Which biaxial strain in the (001) plane gives Si4Sn (Cm) a density of 3.179 g/cm³, within 0.010 g/cm³? Runs with GFN1-xTB in tblite 0.8.0 settle the question. Calculations are available only at the following settings: -2.4, -1.2, 0, +1.2 and +2.4 %.

The search begins at 0 %, with a result of 3.238 g/cm³.

It is known that stretching a crystal usually lowers its density. As the value is too high, the search moves to +1.2 % and obtains 3.183 g/cm³. This is within the tolerance, which ends the search after two runs.